We look for the biaxial strain in the (010) plane that brings the density of Ag2Te (P2_1/c) to 8.049 g/cm³, within 0.009 g/cm³, calculating each setting with PBE in VASP. Only the settings -0.8, 0, +0.8 and +1.6 % are available, so the search is limited to these values.

We start at 0 % and get 8.105 g/cm³. The value so far is too high. Since stretching a crystal usually lowers its density, we move to +1.6 %, which gives 7.990 g/cm³. From the last two runs, a linear estimate points to +0.78 %. Rounding to the nearest available setting, we run at +0.8 % and obtain 8.047 g/cm³. This is within the tolerance, so the search ends here.

Here is every run from the steps above, listed in the order we made them.

```
strain (%),density (g/cm³)
0,8.105
1.6,7.990
0.8,8.047
```